Which biaxial strain in its plane gives PbO (single layer) a film height of 2.362 Å, within 0.005 Å? Runs with PBE in CP2K settle it. Runs are possible only at the following settings: 0, +0.75, +1.5 and +3 %.

At 0 % the result is 2.387 Å.

Starting at the extreme setting left a value that is too high. Every remaining setting lies on one side. The next run uses +1.5 % and gives 2.340 Å.

By a straight line through the last two points, the target lies at about +0.80 %. +0.75 % is the nearest setting and gives 2.364 Å.

This meets the target of 2.362 Å within the tolerance, and the search ends after three runs.